Finding a target formation energy among crystals of space group I-4m2

We now ask which of 8 crystals of space group I-4m2 has a formation energy of -1.6688 eV/atom, within 0.0600 eV/atom. The formation energy is calculated with AM05 in SIESTA, one candidate at a time.

For reference, we list the volume per atom of each candidate. These values come from earlier calculations.

| candidate | volume per atom (Å³) |
|---|---|
| Mg4AsNCl2 | 18.06 |
| NaLiLu2O4 | 12.29 |
| Ag2PdSnO4 | 12.77 |
| SnAs2Te2S2 | 24.88 |
| MgZn4O5 | 11.93 |
| Al3Sb2As | 27.39 |
| Hf4CN | 15.68 |
| Mg4SbNCl2 | 19.88 |

The choice is guided by what earlier results show for crystals of space group I-4m2. Within this group, a larger volume per atom mostly comes with a higher formation energy.

1. For Mg4AsNCl2, the first crystal we calculate, the formation energy is -0.9973 eV/atom.
2. This is too high, so we turn to a crystal with a smaller volume per atom: Ag2PdSnO4, whose volume per atom is 12.77 Å³. It gives -0.5603 eV/atom.
3. For Ag2PdSnO4, the value went the wrong way, contrary to the rule of thumb. The volume per atom evidently does not decide everything, and the search goes on. Since the value is too high, the next candidate should have a smaller volume per atom. We take MgZn4O5, with 11.93 Å³, which gives -1.6823 eV/atom.

Since this falls within the tolerance, this crystal is the answer, found after three runs.